Searching crystals that contain silicon for a given band gap

The question is which of 12 crystals that contain silicon has a band gap of 8.60 eV, within 0.10 eV. I calculated the band gap with mBJ in VASP, one candidate at a time. Structural relaxation was done separately, with PBE, before any of these values were calculated. These are the candidates, along with their mean atomic mass, which is already known:

| candidate | structure | mean atomic mass (u) |
|---|---|---|
| Hf3Si2Ge2SnO16 | Pmm2 | 46.32 |
| SiGe3O8 | Pmmm | 31.16 |
| SiO2 | P4_12_12 | 20.03 |
| SiSe2 | I-42d | 62.01 |
| Si2GeSnO8 | Pmmm | 31.29 |
| ZrSi2GeSn2N8 | Pm | 40.68 |
| ZrSi4GeN8 | P1 | 27.73 |
| Hf2TiSi3C6 | Cm | 46.76 |
| Mg4Zr2SiSnN8 | P1 | 33.66 |
| Ge2SiN4 | R3m | 32.77 |
| Si2GeN4 | P2_1/m | 26.40 |
| HfTiSi2O8 | I-4m2 | 34.21 |

Looking at earlier results for crystals that contain silicon, those with a higher mean atomic mass tend to have a smaller band gap. I used that to pick candidates. Mg4Zr2SiSnN8 comes first, at 3.52 eV. Since the result is below the target, I picked a crystal with a lower mean atomic mass, SiO2 with 20.03 u, and got 8.64 eV. It's within the tolerance, so this is the one. Total: two runs.